The objective was an ionisation energy of 5.410 eV, within 0.100 eV, from one of 10 films with (010) faces. Candidates were calculated one after another in VASP 6.6.1 with PBE.

The table below records the mean nearest-neighbour distance of each candidate, as obtained in earlier calculations.

```
candidate,crystal structure,film,mean nearest-neighbour distance (Å)
HfVO4(010),Pc,4.9 Å,1.88
Zn2CdSe3(010),Imm2,12.5 Å,2.48
LaSi(010),Pnma,4.0 Å,2.69
AlGaInP3(010),Cm,6.0 Å,2.39
SiGeO4(010),Cmmm,15.5 Å,1.82
GeSnO4(010),P2_1/c,7.5 Å,1.89
CsRbAu2Se2(010),–,"11 Å, Rb at the surface",2.82
Al4SbAs3(010),Cm,6.2 Å,2.49
InCuSeS(010),Cc,4.1 Å,2.36
ZrHfO4(010),Pc,15.2 Å,2.07
```

Previous results for films with (010) faces had shown that a larger mean nearest-neighbour distance was mostly accompanied by a lower ionisation energy, and the next pick was based on this.

1. Run one was done for SiGeO4(010) and gave 7.681 eV.
2. To bring the value down, a larger mean nearest-neighbour distance was needed. InCuSeS(010), at 2.36 Å, was calculated and returned 5.377 eV.

This crystal fulfilled the target, 5.410 eV, and the search ended after two runs.